At which biaxial strain in the (0001) plane does the maximum atomic spin moment of ZrMn6Al3As3 (P-6m2) come to 2.467 μB, within 0.007 μB? Calculations with SCAN, carried out in VASP, are used to answer this. All calculations use crystal structures that had previously been relaxed with PBEsol. Calculations can be carried out only at the following settings: 0, +1.5, +3 and +4.5 %.

At +4.5 %, the first calculation yields 2.552 μB. The first run, at the extreme setting, gave a value that was too high, which leaves only one direction open. The run at +3 % comes next and yields 2.504 μB. The straight line through the two most recent results meets the target at roughly +1.8 %. At +1.5 %, the nearest setting available, the result is 2.463 μB. The target is thus met within the tolerance, and the search concludes after three runs.